Task: find the biaxial strain in the (001) plane at which the density of Ti4Al7Co (Imm2) reaches 4.07 g/cm³, within 0.02 g/cm³. Calculations use PBE in VASP 6.6.1. We can run at -4.5, -3, -1.5 and 0 % and at no other setting.

At 0 %, the first calculation gives 3.95 g/cm³. Current result: too low. From physics, stretching a crystal usually lowers its density. So the search moves to -3 %. Result: 4.12 g/cm³.

A linear estimate puts the target near -2.1 %. The run at -1.5 %, the nearest available, gives 4.04 g/cm³. The search ends without a match. -3 % and -1.5 % are neighbours, and their results bracket 4.07 g/cm³. Both miss the tolerance. The closest is -1.5 % at 4.04 g/cm³. Linear interpolation puts the target near -2.1 %.

Table of all runs, in the order performed:

```
strain (%)  density (g/cm³)
0                      3.95
-3                     4.12
-1.5                   4.04
```